Among 9 crystals of three elements, we look for one with a band gap of 2.83 eV within 0.10 eV. TASK calculations in GPAW handle one candidate after the other. We take the crystal structures from relaxations carried out with HSE06. Each candidate comes with a known mean atomic mass, listed below.

\begin{tabular}{lr}
\hline
candidate & mean atomic mass (u) \\
\hline
BaSr3O4 (Pm-3m) & 58.02 \\
MgPbP2 (I-42d) & 73.36 \\
Ge3PbTe4 (Pm) & 116.94 \\
Cu2SiS3 (Cmc2\_1) & 41.89 \\
SnPbSe2 (R3m) & 120.96 \\
SnSeS (Pc) & 76.58 \\
Mg2TeS (Cm) & 52.07 \\
NbTlO4 (P2/c) & 60.21 \\
ZrSiO4 (I4\_1/amd) & 30.55 \\
\hline
\end{tabular}

For crystals of three elements, earlier results link a higher mean atomic mass to a smaller band gap in most cases, and the choice of the next candidate follows this trend.

We start with Mg2TeS, whose band gap comes out as 4.08 eV. To bring the value down, the next candidate is SnSeS, with a higher mean atomic mass of 76.58 u. It gives 2.81 eV. This crystal meets the target, and the search ends.